The question was which of 8 crystals that contain antimony had a volume per atom of 23.668 Å³, within 0.400 Å³. The volume per atom was calculated with PET-OMat-S in UPET, one candidate at a time.

For every candidate, the mean atomic mass had been known beforehand. The values are given below.

| candidate | structure | mean atomic mass (u) |
|---|---|---|
| Ga5SbAs2P2 | I-4m2 | 68.2 |
| AlGaBi4Sb6 | Pm | 138.6 |
| Mn2CdNiSb2 | R3m | 87.4 |
| Ga6Sb5As | Cm | 91.8 |
| In4SbAs2P | R3m | 95.2 |
| Ca6BiSbN2 | Fm-3m | 59.9 |
| Al3Ga4InSb6As2 | Pm | 84.7 |
| FeRuSb2O6 | C2/m | 49.6 |

For crystals that contain antimony, earlier work had found that the volume per atom tended to be larger when the mean atomic mass was higher. This served as a guide in choosing candidates.

A first calculation, for Al3Ga4InSb6As2, gave a volume per atom of 29.145 Å³.

Since the result was too high, the search moved to Ca6BiSbN2, a crystal with a lower mean atomic mass of 59.9 u. Its value was 23.471 Å³.

This crystal was therefore the one sought, and the search ended after two runs.